## Maximum atomic spin moment of Fe (I4/mmm) as a function of biaxial strain in the (100) plane

This memo describes a search for the biaxial strain in the (100) plane at which Fe (I4/mmm) has a maximum atomic spin moment of 1.514 μB, with a tolerance of 0.010 μB. The calculations use PBE in VASP. Only the following settings can be evaluated: -3, -2, -1 and 0 %.

At −3 %, the initial run gives 1.336 μB. The opening run was placed at the end of the range and returned a value below the target. This leaves candidate settings on one side only. The run at −2 % follows and yields 1.429 μB.

A straight line through the last two runs reaches the target at about −1.1 %. The nearest available setting is −1 %, which gives 1.512 μB. The result is close enough to the target, and the search stops after three runs.